Finding the biaxial strain in the (001) plane that gives CrW3C2N2 (Fmm2) a desired volume per atom

Using the unnamed code with PBEsol, we looked for the biaxial strain in the (001) plane at which CrW3C2N2 (Fmm2) attains a volume per atom of 9.52 Å³, accepting results within 0.03 Å³. Runs are available at -2.4, -1.2, 0, +1.2 and +2.4 % and at no other settings.

The first run, at -2.4 %, gives 9.34 Å³. The value so far is too low. Since stretching a crystal usually gives it more volume, the next run moved to 0 %, which gave 9.67 Å³. From a straight line through the last pair of results, the target should be reached near -1.1 %. The nearest setting available to us is -1.2 %, and it yields 9.50 Å³. This is within the tolerance of the target value, so the search ends here after three runs.